The aim here is a mean nearest-neighbour distance of 2.484 Å for Ga2In4As3P3 (Cm), accurate to 0.001 Å, and the setting to vary is the strain along [001] under uniaxial stress. All runs use PBEsol in VASP 6.6.1. It is worth stating the constraint explicitly: the only settings available for runs are -2.25, -1.5, -0.75 and 0 %.

We begin at 0 % and obtain 2.490 Å. The value so far is too high. Since stretching a crystal usually moves its atoms apart, the next setting should lie on the side this indicates, and so we take -1.5 %, which gives 2.484 Å. That meets the tolerance, and we can stop after two runs.